For ZnBe3Se3S (R3m), the share of Se replaced by Te is to be found at which the formation energy equals -0.6745 eV/atom to within 0.0200 eV/atom. The question is answered by calculations with PBE, using the unnamed code. No settings other than 0, 33.3, 66.7 and 100 % were considered in the calculations.

The value obtained in the first run, at 0 %, is -0.7956 eV/atom. A value that was too low was obtained in the first run, which used one of the two extreme settings. The remaining candidates all lay on one side, and 66.7 % was taken next. The result was -0.5519 eV/atom. A linear estimate through the last two results gives about 33 %. The closest available setting, 33.3 %, is used next and yields -0.6627 eV/atom. The deviation from the target is within the tolerance. The search was therefore closed.